Among 14 films with (11-20) faces, one with an electron affinity of 2.292 eV, within 0.070 eV, is sought. Calculations use HSE06@PBE in GPAW 26.7.0, one candidate per run. All structures had been relaxed with PBEsol before these calculations.

The band gap of each candidate is known from earlier calculations and is listed below.

```
candidate,crystal structure,film,band gap (eV)
GaAs(11-20),wurtzite,8.0 Å,2.0
InN(11-20),–,"7 Å, In at the surface",1.1
YAlO3(11-20),R-3c,5.3 Å,5.7
ZnHgS2(11-20),R3m,4.0 Å,2.9
Zn2AsI(11-20),P3m1,6.2 Å,2.5
KBiS2(11-20),R-3m,10.2 Å,1.8
Ga2In2Sb3As(11-20),–,"9 Å, As at the surface",1.5
Zn3Te2S(11-20),P3m1,8.3 Å,2.7
MgCdS2(11-20),P3m1,4.1 Å,3.9
Ca2IN(11-20),R-3m,3.8 Å,2.3
ZnS(11-20),P6_3mc,3.8 Å,4.2
BN(11-20),wurtzite,6.4 Å,5.1
Sn2PbTe2Se(11-20),P3m1,4.4 Å,1.4
Ga2AsP(11-20),R3m,3.9 Å,2.4
```

Among films with (11-20) faces, a larger band gap has mostly gone with a smaller electron affinity in earlier results. The search uses this to choose candidates.

First run: MgCdS2(11-20), giving 3.254 eV. The result is above target. Next is YAlO3(11-20), with a larger band gap of 5.7 eV, giving 1.966 eV. Estimating linearly, the target corresponds to a band gap of about 5.2 eV. BN(11-20), at 5.1 eV, is run next and gives 2.290 eV. The result lies within the tolerance, so the search stops at this crystal.